Finding the biaxial strain in the (001) plane at which HfSiO4 (I4_1/amd) reaches a target in-plane stress

We sought the biaxial strain in the (001) plane at which the in-plane stress of HfSiO4 (I4_1/amd) reaches 2.05 GPa, within 0.40 GPa, using PBEsol calculations in Quantum ESPRESSO. Runs can be carried out only at -1, -0.5, +0.5 and +1 %, with no intermediate settings.

Starting at +1 %, we obtain 3.89 GPa. It is known that more stretching needs more tensile stress. As the value reached so far is too high, the search moves to the side this points to, where -0.5 % gives -2.10 GPa.

The linear estimate based on the last two runs is about +0.54 %, and the closest setting that can be used, +0.5 %, gives 2.00 GPa. This agrees with the target of 2.05 GPa within the tolerance, and the search therefore ends here.